The aim is to find the pressure at which MgCuPCl (Pmm2) has a Fermi velocity of 4.864 ×10⁵ m/s, to within 0.020 ×10⁵ m/s. I use PBE in VASP. Available settings: 0, 1.5, 3 and 6 GPa. Calculations at other settings are not possible.

The first run, at 0 GPa, gives 4.697 ×10⁵ m/s. My first run used the setting at one end of the range, and its result came out too low. That leaves only settings on one side, so I ran 3 GPa next, which gives 4.871 ×10⁵ m/s. The value is close enough to 4.864 ×10⁵ m/s, so I end the search after two runs.